Target mean nearest-neighbour distance for Al2PN (P3m1): scan of biaxial strain in the (0001) plane

At which biaxial strain in the (0001) plane does the mean nearest-neighbour distance of Al2PN (P3m1) reach 2.029 Å within 0.001 Å? Determined by calculations with PBE in VASP 6.6.1. The available settings are limited to -4.5, -3, -1.5 and 0 %.

Run 1 at −3 %: 2.019 Å.

The result is too low, and stretching a crystal usually moves its atoms apart. The search therefore continues with −1.5 %, giving 2.028 Å.

The search is complete after two runs, as this result lies within tolerance.